In this protocol the Young's modulus of 10 crystals that contain antimony is calculated one crystal after the other with PBEsol in VASP until one of them reaches 128.08 GPa within 3.00 GPa.

The following table lists the volume per atom of each candidate, as known from earlier calculations.

| candidate | structure | volume per atom (Å³) |
|---|---|---|
| Al2In2Sb3As | Pmm2 | 30.1 |
| LuPdSb | half-Heusler | 22.2 |
| Sc4SbP3 | Pm-3m | 19.8 |
| BaSb2O6 | P-31m | 15.7 |
| HfIrSb | half-Heusler | 20.5 |
| LaNiSb | half-Heusler | 23.1 |
| AlGa4Sb5 | I-4m2 | 28.7 |
| CdSnSb2 | P3m1 | 34.4 |
| AlInSbP | P-4m2 | 27.0 |
| Al2BSb2As | I-4m2 | 23.2 |

In earlier results for crystals that contain antimony, those with a larger volume per atom have mostly shown a lower Young's modulus, and the selection of candidates relies on this.

The calculation for AlGa4Sb5, the first candidate, yields 77.10 GPa.

This is too low, so the next candidate should have a smaller volume per atom. We choose LaNiSb, whose volume per atom is 23.1 Å³, and obtain 107.35 GPa.

From the last two results on a straight line, the target lies at about 19.3 Å³ in volume per atom. The run on Sc4SbP3 (19.8 Å³) gives 141.82 GPa.

By a straight line through the last two results, the target lies near a volume per atom of 21.1 Å³. HfIrSb comes closest among the rest (20.5 Å³) and gives 200.32 GPa.

For HfIrSb the result departs from the target instead of approaching it, so the volume per atom cannot be all that matters. The search goes on from here. Since the result lies above the target, we turn to a crystal with a larger volume per atom, namely LuPdSb at 22.2 Å³. It gives 129.17 GPa.

That agrees with the target of 128.08 GPa closely enough, so this is the crystal in question, and the search stops.